### Selection from crystals of space group P4mm for a given density

Search among 11 crystals of space group P4mm for a density of 11.366 g/cm³ within 0.200 g/cm³, calculating one candidate at a time with PBEsol in GPAW. The candidates, with mean atomic mass as already known:

\begin{tabular}{lr}
\hline
candidate & mean atomic mass (u) \\
\hline
CoCuPtMo9 & 98 \\
TiNb2NiCu6 & 67 \\
HfSnPb2O6 & 81 \\
In2Fe2SeC & 72 \\
Al2CuAg & 56 \\
ScNiO3 & 30 \\
NiIrSiGe & 88 \\
ZrTaZnIr & 132 \\
LiLaAu4Ge4 & 122 \\
TiVIn3Cu3 & 79 \\
SrTiO3 & 37 \\
\hline
\end{tabular}

Among crystals of space group P4mm, a higher mean atomic mass has mostly gone with a higher density in earlier results. The choice follows this.

Run 1 is ZrTaZnIr, with density at 13.033 g/cm³. This is too high, so a crystal with a lower mean atomic mass is taken next: CoCuPtMo9, whose mean atomic mass is 98 u. It gives 11.298 g/cm³. This is the crystal sought, found after two runs.